**The band gap of crystals that contain selenium and a search for a set value**

We search 15 crystals that contain selenium for a band gap of 2.31 eV, allowing 0.10 eV. One candidate at a time is calculated with r2SCAN in the unnamed plane-wave code. The mean atomic mass of each candidate is already known and is listed below.

```
candidate          structure  mean atomic mass (u)
In4Se3S3                 R32                  79.2
GaCd2AgSe4             I-42m                  89.8
Mg6Se5S                P-62m                  47.7
NaLiSe2                P-6m2                  47.0
FeTeSe                Pmn2_1                  87.5
Cd2Cu4Si2Te7Se            P1                  94.2
Zn2CdHgSe4               R3m                  95.0
Rb2Se           antifluorite                  83.3
In5AuSe8               F-43m                 100.2
BeCu2GeSe4               I-4                  65.6
Cd4Te2SeS               P3m1                 102.0
Li2Al2TeSe3               C2                  54.0
Tl4Se3S                 Fmm2                 135.8
Ag2SnTe2Se            Cmc2_1                 111.4
Mg3TeSe2                P3m1                  59.7
```

Earlier results for crystals that contain selenium show that those with a higher mean atomic mass mostly have a smaller band gap. This guides the choice of the next candidate.

For the first candidate, Ag2SnTe2Se, the result is 0.17 eV.

This is too low, so the next candidate has a lower mean atomic mass: Mg3TeSe2, at 59.7 u. It gives 2.27 eV.

That meets the tolerance. The search ends here after two runs.